We searched 11 crystals that contain scandium for one with a maximum zone-centre phonon frequency without LO shift of 231 cm⁻¹, to within 20 cm⁻¹. Candidates were calculated one after the other with PBEsol in the unnamed plane-wave code. For all candidates, the mean atomic mass is already known. The values are given in the following table.

| candidate | mean atomic mass (u) |
|---|---|
| ScCrH2 (Pmmm) | 25 |
| ScSe (rock salt) | 62 |
| Sc2S3 (C2/m) | 37 |
| Y3Sc2GaN6 (C2/m) | 43 |
| Sc2GaIn2N5 (R-3m) | 46 |
| ScTa5 (P-62m) | 158 |
| Sc6Ga2O (Fm-3m) | 47 |
| Y2ScAlN4 (Cm) | 38 |
| NaScZn4As4 (P2/m) | 63 |
| Y2ScCu3O6 (C2/m) | 42 |
| Sc3InN4 (R-3m) | 38 |

For crystals that contain scandium, earlier results indicate that the maximum zone-centre phonon frequency without LO shift is mostly lower where the mean atomic mass is higher. The choice of candidates follows this trend.

1. The first candidate is Sc2S3, whose maximum zone-centre phonon frequency without LO shift comes out as 369 cm⁻¹.
2. This is above the target, so we turned to Sc6Ga2O, whose mean atomic mass of 47 u is higher. Its result is 474 cm⁻¹.
3. Here the rule of thumb does not hold: Sc6Ga2O moves the result away from the target. Other factors besides the mean atomic mass evidently matter, and the search continues. Since the result is too high, we moved to a higher mean atomic mass and calculated NaScZn4As4 (63 u), obtaining 232 cm⁻¹.

With this result, the crystal is identified after three runs.